Looking for the pressure that gives Rb2S (antifluorite) a volume per atom of 36.96 Å³ (within 0.20 Å³). Using r2SCAN in GPAW. We can compute at 0, 1, 2 and 3 GPa and at no other settings.

First calculation at 0 GPa gives 38.89 Å³. So far the value is too high. We know that pressure lowers the volume per atom. That points to 2 GPa, which gives 35.52 Å³. From a straight line through the last two results: about 1.1 GPa. Nearest setting, 1 GPa, gives 37.01 Å³. This meets the target of 36.96 Å³. Done after three runs.